# Target volume per atom for LuYAl2O6 (P-3m1): search over biaxial strain in the (0001) plane

At which biaxial strain in the (0001) plane does the volume per atom of LuYAl2O6 (P-3m1) come to 11.604 Å³, within 0.020 Å³? Calculations with MACE-MPA-0 in MACE 0.3.16 are used to answer this. Calculations are available only at the following settings: -1, 0, +1 and +2 %.

At 0 %, the first run yields 11.727 Å³.

It is known that stretching a crystal usually gives it more volume. As the value was too high, the search moved to -1 %, and the result was 11.613 Å³. This lies within the tolerance of the target value, and the search ends here.